### Finding a crystal with a given elastic constant C11 among crystals of space group Pm-3 that contain platinum

We have 8 crystals of space group Pm-3 that contain platinum. We want one with an elastic constant C11 of 290 GPa, give or take 8 GPa. Each candidate is calculated separately with MACE-MPA-0 in MACE.

We already know the formation energy for every candidate from earlier calculations. Here they are.

```
candidate  formation energy (eV/atom)
SrMgPt6O8                     -1.0817
CaMgPt6O8                     -1.0783
MgZnPt6O8                     -0.7642
CaPt6PbO8                     -0.9181
CuPtMo6                        0.0072
V6PdPt                        -0.2824
BaMgPt6O8                     -1.0591
AlPtMo6                       -0.1635
```

The formation energy is a good guide here. For crystals of space group Pm-3 that contain platinum, earlier results show that a higher formation energy mostly means a higher elastic constant C11. We choose candidates with this in mind.

1. Let us begin with AlPtMo6. Its elastic constant C11 is 448 GPa.
2. This result is too high. So we pick a crystal with a lower formation energy. We choose CaPt6PbO8, whose formation energy is -0.9181 eV/atom. It gives 254 GPa.
3. A linear estimate from the last two results places the target near a formation energy of -0.7781 eV/atom. The closest remaining candidate is MgZnPt6O8, at -0.7642 eV/atom, giving 263 GPa.
4. A straight line through the last two results puts the target at a formation energy of about -0.3025 eV/atom. Of the remaining candidates, V6PdPt comes nearest (-0.2824 eV/atom), and it gives 290 GPa.

This is the crystal we were looking for. The search stops here.